This section reports on a search for the biaxial strain in the plane normal to [001] at which ZnSnP2 (chalcopyrite) attains a volume per atom of 23.78 Å³, with a tolerance of 0.04 Å³. All runs use PBE in the unnamed plane-wave code. The runs are restricted to -1.29, -0.19, 0, +1.6 and +2.28 %, and no other settings are available.

The initial run was made at 0 % and produced 23.24 Å³. It is established that stretching a crystal usually gives it more volume. Given that the value so far is too low, the next setting to examine is +2.28 %, and its result is 23.79 Å³. This lies within the tolerance of the target, and the search is concluded after two runs. Between the runs, an interpolation places the exact value of 23.78 Å³ at about +2.239 %.